**Finding a crystal with a target volume per atom among crystals of space group Pna2_1**

Using r2SCAN in VASP, we compute the volume per atom of 10 crystals of space group Pna2_1 one by one until a candidate reaches 26.232 Å³ within 0.500 Å³.

The table below lists the mean atomic mass, which we know in advance for all candidates.

```json
[
  {"candidate": "ScInN2", "mean atomic mass (u)": 46.9},
  {"candidate": "LiInSe2", "mean atomic mass (u)": 69.9},
  {"candidate": "MgZnO2", "mean atomic mass (u)": 30.4},
  {"candidate": "LiAlSe2", "mean atomic mass (u)": 48.0},
  {"candidate": "CdP2", "mean atomic mass (u)": 58.1},
  {"candidate": "BeSiN2", "mean atomic mass (u)": 16.3},
  {"candidate": "LiGaSe2", "mean atomic mass (u)": 58.7},
  {"candidate": "ScInO3", "mean atomic mass (u)": 41.6},
  {"candidate": "ZnSiN2", "mean atomic mass (u)": 30.4},
  {"candidate": "MnSiN2", "mean atomic mass (u)": 27.8}
]
```

Earlier results for crystals of space group Pna2_1 show that those with a higher mean atomic mass mostly have a larger volume per atom, and this guides the choice of candidates.

For MgZnO2, the first candidate, the calculation gives 11.821 Å³. To bring the value up, we move to LiInSe2, which has a higher mean atomic mass (69.9 u). Its result is 26.366 Å³. With this result inside the tolerance, the search identifies this crystal and concludes after two runs.